## Searching among crystals of three elements for a chosen effective electron mass

Which of 12 crystals of three elements reaches an effective electron mass of 0.09 mₑ, within 0.02 mₑ? To answer this, I computed the effective electron mass of one candidate at a time with PBE+D3 in SIESTA. The minimum direct gap of every candidate is known from earlier calculations and is given in the following table.

| candidate | structure | minimum direct gap (eV) |
|---|---|---|
| LiNO3 | R3m | 2.213 |
| MgSnO3 | Pnma | 1.682 |
| Ga5AsP4 | I-4 | 1.433 |
| BaSnF4 | P4/nmm | 3.586 |
| Al5As3P2 | R3m | 2.196 |
| Na6CdCl8 | Fm-3m | 4.311 |
| LiZnP | half-Heusler | 1.772 |
| RbLaO2 | R-3m | 3.487 |
| CsCdF3 | cubic perovskite | 4.179 |
| Mg4CBr4 | I4/mmm | 1.030 |
| Ga3In2P5 | C2 | 1.189 |
| MgZnSe2 | R3m | 1.799 |

Within crystals of three elements, earlier calculations show that the effective electron mass mostly rises together with the minimum direct gap, such that a larger minimum direct gap means a larger effective electron mass. The search followed this trend.

I started the search with MgZnSe2, whose effective electron mass came out as 0.13 mₑ. The result lies above the target, which calls for a smaller minimum direct gap. I took MgSnO3, at 1.682 eV, and its calculation gave 0.26 mₑ. The result for MgSnO3 moved away from the target, contrary to the rule of thumb, so the minimum direct gap is evidently not all that matters. I continued the search nonetheless. With the result too high, I selected Ga3In2P5, which has a smaller minimum direct gap of 1.189 eV. It yielded 0.08 mₑ. This matches the target of 0.09 mₑ within the tolerance, so the search ended here after three runs.